We searched for the biaxial strain in the (001) plane that brought the mean nearest-neighbour distance of HgCdSe2 (P-4m2) to 2.6732 Å, within 0.0010 Å, using PET-OMat-S calculations performed with UPET. The grid of settings comprised -4.5, -3, -1.5 and 0 % only.

The search began at 0 %, where the value was 2.6963 Å. Because stretching a crystal usually moves its atoms apart, and the result up to that point was too high, -3 % was chosen next. It gave 2.6807 Å.

The straight line through the previous two runs crossed the target at about -4.4 %. At -4.5 %, the setting nearest to this, the value was 2.6735 Å. This was within the tolerance, and the search ended.